## Which pressure gives MgZnPI (P3m1) the lattice parameter a we want?

The task is to find the pressure at which MgZnPI (P3m1) has a lattice parameter a of 4.24 Å, within 0.01 Å, using PBE calculations in GPAW. The search is confined to 0, 2, 4 and 8 GPa, as these are the only settings at which runs can be made.

A first calculation is made at 2 GPa. It returns 4.26 Å. The result so far is too high, and physics points the way: pressure usually shortens the lattice parameters. Moving accordingly to 4 GPa gives 4.21 Å. Here the search comes up empty. Results for the neighbouring settings 2 GPa and 4 GPa enclose the target of 4.24 Å, but both miss the tolerance. Closest is 2 GPa, at 4.26 Å, and a straight line between the two results meets the target near 2.8 GPa.